Which of 9 films with (100) faces that contain oxygen has an electron affinity of 2.1 eV, within 0.1 eV? The electron affinity is calculated for one candidate at a time with vdW-DF-C09 in SIESTA. Before these calculations, the structures were relaxed with PBEsol. Earlier calculations give the band gap of every candidate. These values are collected in the following table.

| candidate | crystal structure | film | band gap (eV) |
|---|---|---|---|
| MgSiO3(100) | – | 12 Å, O at the surface | 4.53 |
| SrHfO3(100) | I4/mcm | 8.6 Å | 3.76 |
| Mg2Si2SeO5(100) | – | 12 Å, Se at the surface | 0.83 |
| In2O3(100) | Pbcn | 11.9 Å | 0.99 |
| Ba2SnPbO6(100) | – | 9 Å, O at the surface | 0.33 |
| Mg2Si2SO5(100) | – | 12 Å, S at the surface | 2.52 |
| VSnO4(100) | Cmmm | 6.5 Å | 0.39 |
| YNbO4(100) | P2_1 | 5.1 Å | 2.68 |
| SiGeO4(100) | P-42_1m | 4.3 Å | 3.04 |

Among films with (100) faces that contain oxygen, a larger band gap has in earlier results mostly gone together with a smaller electron affinity. The search draws on this tendency.

Starting with Mg2Si2SO5(100), we obtain 3.4 eV. Too high a result points to a crystal with a larger band gap. The choice is SrHfO3(100), with 3.76 eV. It yields 2.1 eV. The tolerance is satisfied. The search ends with this crystal.